This search aimed to find, among 10 crystals that contain silicon, one whose bulk modulus came within 6 GPa of 59 GPa. Each candidate was calculated in turn with PBE using GPAW 26.7.0. Earlier calculations had provided the volume per atom for every candidate. These values are given in the following table.

```
candidate         structure  volume per atom (Å³)
Si5Sn                  P31m                 22.68
Si3Ge                  P3m1                 21.25
IrSi                  P2_13                 13.57
HfSiO4                F-43m                 23.76
SiSn                  P-6m2                 27.78
Si3N4                P6_3/m                 10.73
GeSiO3     cubic perovskite                  9.46
CoPdSi         half-Heusler                 13.97
RuWSi2              Heusler                 13.56
CrSi2                P6_422                 11.94
```

Among crystals that contain silicon, earlier results had shown that a larger volume per atom was mostly accompanied by a lower bulk modulus. I used this to choose the next candidate.

1. For the first candidate, CoPdSi, the calculation gave a bulk modulus of 173 GPa.
2. The value exceeded the target, and HfSiO4, whose volume per atom of 23.76 Å³ was larger, was calculated next. It gave 108 GPa.
3. This was too high, so a crystal with a larger volume per atom was tried next: SiSn, with a volume per atom of 27.78 Å³. It gave 56 GPa.

The search therefore ended with this crystal, which came within the tolerance of the target.